At which pressure does the band gap of Li2O (antifluorite) come to 4.908 eV, within 0.009 eV? This was answered with PBEsol calculations in VASP 6.6.1. Runs were possible only at 0, 2.5, 5 and 10 GPa.

At 0 GPa, the first run gave 4.857 eV. The search opened at an extreme setting. The value there was under the target, so the next run moved inward to 5 GPa, which yielded 4.951 eV. A straight line through the last two runs reached the target at about 2.7 GPa. The nearest available setting, 2.5 GPa, gave 4.907 eV. This was within the tolerance, and the search for 4.908 eV ended after three runs.